Which of 11 crystals that contain indium has a volume per atom of 14.2 Å³, within 0.3 Å³? The volume per atom is calculated with PBE+U in VASP 6.6.1, one candidate at a time. Known values of mean atomic mass for all candidates are as follows.

```
candidate,mean atomic mass (u)
V2AlInO8 (P-3m1),31
CrIn2F5 (Cmcm),47
CrIn2Fe3O9 (Ama2),40
Ca3InCoO6 (R-3c),35
BaV4In2O12 (I-4),40
InCo6O8 (I4/mmm),40
EuInPd (Pnma),124
V2Mn3In3O14 (P31m),38
MnInAgF6 (P321),44
Sr4In2Co2O9 (Fmmm),50
Zn3InFeO6 (Cm),42
```

Earlier results for crystals that contain indium show that those with a higher mean atomic mass mostly have a larger volume per atom, and this guides the choice.

BaV4In2O12 is the first candidate. Its volume per atom is 19.0 Å³.

Since the result is too high, V2AlInO8 is chosen for its lower mean atomic mass (31 u). It gives 13.0 Å³.

A straight line through the last two results puts the target at a mean atomic mass of about 33 u. Of those left, Ca3InCoO6 comes nearest (35 u), and it gives 12.2 Å³.

With Ca3InCoO6, the result moved away from the target, against expectation from mean atomic mass. Other factors play a part, and the search goes on. Since the result is too low, V2Mn3In3O14 is chosen for its higher mean atomic mass (38 u). It gives 14.2 Å³.

The search is complete, since this crystal's result is within the tolerance.